## Share of As replaced by P and the maximum zone-centre vibration frequency of InAs (zinc blende)

Task: find the share of As replaced by P at which InAs (zinc blende) has a maximum zone-centre vibration frequency of 304.20 cm⁻¹ (tolerance 2.00 cm⁻¹). Method: PET-MAD-S 1.6, in UPET 0.3.1. Runs can be made only at 0, 25, 50, 75 and 100 %.

Run 1 (100 %): 310.67 cm⁻¹.

Since the first run already sat at an end of the range and came out too high, every remaining candidate lies on one side of it. Next: 75 %. Result: 304.09 cm⁻¹.

The result lies within the tolerance around the target 304.20 cm⁻¹. The search stops after two runs.

Interpolation between the runs places exactly 304.20 cm⁻¹ at about 75.4 %.